Using r2SCAN in VASP 6.6.1, I searched for the share of Sb replaced by As that gives AlIn2BSb4 (Pmm2) a mean nearest-neighbour distance of 2.4855 Å, within 0.0100 Å. I can give results for 0, 12.5, 62.5, 87.5 and 100 % only, since these are the settings at which runs are possible.

I start at 87.5 %, which gives 2.3478 Å. Too low so far. Since a single run does not fix the direction, I run at 100 % as well and get 2.3331 Å. The last step went the wrong way, so I go to 62.5 % instead, which gives 2.3811 Å. That moved in the right direction but fell short, so the next run is at 12.5 %, further on, with 2.4838 Å. With this, the search is done. The result is within the tolerance, and it took four runs.